The aim is to find, among 9 point defects in crystals that contain gallium, one with a maximum gap near the Fermi level of 1.25 eV to within 0.06 eV. Candidates are calculated one after another using r2SCAN in VASP 6.6.1.

For each candidate, the distance to the site's neighbours is known from earlier calculations and is given here.

\begin{tabular}{lrrr}
\hline
candidate & crystal structure & defect & mean distance to neighbours (Å) \\
\hline
LiGaO2 & R-3m & N-doped, cell of 28 atoms & 2.1218 \\
GaN & wurtzite & Sc-doped, cell of 36 atoms & 2.0665 \\
AlGa4As5 & Imm2 & Sn-doped, cell of 30 atoms & 2.6374 \\
AlGa4AsP4 & R3m & Si-doped, cell of 30 atoms & 2.2802 \\
AlGa5N6 & R3 & 10\% Fe & 1.9717 \\
Al2GaSb3 & I-4m2 & Si-doped, cell of 30 atoms & 2.4542 \\
GaAgO2 & R-3m & 25\% Hg & 2.2433 \\
AlGa2As3 & Cmc2\_1 & Si-doped, cell of 24 atoms & 2.4144 \\
AlGa3P4 & P-42m & 16.7\% Si, +2.4\% biaxial strain in the (001) plane & 2.3283 \\
\hline
\end{tabular}

Previous results show a trend within point defects in crystals that contain gallium: a larger distance to the site's neighbours mostly goes with a smaller maximum gap near the Fermi level. The search uses this to choose.

Calculation begins with Sc-doped GaN, which gives 2.46 eV.

Too high a result leads to Si-doped AlGa2As3, a candidate with a larger distance to the site's neighbours (2.4144 Å). The calculation gives 1.14 eV.

From a straight line through the two latest points, a distance to the site's neighbours of about 2.3854 Å is expected to meet the target. Next comes AlGa3P4 with 16.7% Si, whose distance to the site's neighbours of 2.3283 Å is the closest available, with a result of 1.25 eV.

This crystal is therefore the one sought, and the search ends.